Among 10 films with (11-20) faces, which one reaches an ionisation energy of 6.927 eV within 0.070 eV? The ionisation energy is calculated for a single candidate at a time, using HSEsol in VASP 6.6.1. Before these calculations, the structures were relaxed with a different method, PBEsol. Before starting, we gather the band gaps of the candidates from earlier calculations, as shown in the table below.

```
candidate,crystal structure,film,band gap (eV)
MgZn2S3(11-20),R3m,5.8 Å,4.0
ZnHgSeS(11-20),P3m1,8.0 Å,2.1
ZnHgS2(11-20),P3m1,7.9 Å,2.5
Mg3P2(11-20),P-3m1,10.3 Å,1.5
TiSiC2(11-20),P3m1,6.5 Å,1.7
AlGaPN(11-20),P3m1,5.2 Å,2.0
GaInAs2(11-20),R3m,8.3 Å,1.7
Cd3Hg2Ge5N10(11-20),–,"8 Å, Hg at the surface",0.9
Ga3SbAsP(11-20),P3m1,6.1 Å,0.7
SnPbTeSe(11-20),R3m,6.6 Å,0.6
```

Earlier results for films with (11-20) faces show that those with a larger band gap mostly have a higher ionisation energy, and we use this to guide the choice.

The first candidate is Ga3SbAsP(11-20), and its ionisation energy comes out as 5.437 eV. The result is below the target, so we pick a crystal with a larger band gap. ZnHgSeS(11-20), at 2.1 eV, gives 6.261 eV. Since this falls short, the next candidate should have a larger band gap. We take ZnHgS2(11-20), with 2.5 eV, and get 6.588 eV. To bring the result up, we choose MgZn2S3(11-20), whose band gap is larger at 4.0 eV. The calculation gives 6.934 eV. So this is the crystal in question, and no further candidates need to be checked.